Searching crystals of space group P4/mmm for a target shear modulus

The target is a shear modulus of 48 GPa, with a tolerance of 6 GPa. There are 11 crystals of space group P4/mmm to choose from. Each shear modulus comes from a MACE-MPA-0 calculation in MACE.

Each candidate has a known volume per atom from previous calculations. The table shows these values.

```
candidate   volume per atom (Å³)
Cs2NaLaCl6                35.304
Ba2CaSn3O9                14.240
Ni4Cu5Pt                  11.923
LuTiN2                    11.453
CsLaHf2O6                 14.489
AlCdNi6C2                 11.064
MnFe3N                    10.563
Cs2AuSbI6                 45.368
Ti2TaAlW4                 16.049
LuScAl2O6                  9.699
TiNbC2                    10.801
```

Among crystals of space group P4/mmm, a larger volume per atom usually goes with a lower shear modulus. The search uses this to pick the next candidate.

The search starts with AlCdNi6C2. The result is 63 GPa.

The result is above the target. The next candidate should have a larger volume per atom. That is Ba2CaSn3O9, at 14.240 Å³, which gives 81 GPa.

This goes against the rule of thumb. Ba2CaSn3O9 moved the result away from the target. Factors other than the volume per atom play a part. Since the result is too high, we turn to a larger volume per atom and take Ti2TaAlW4 (16.049 Å³). It gives 45 GPa.

This crystal is the one that was searched for.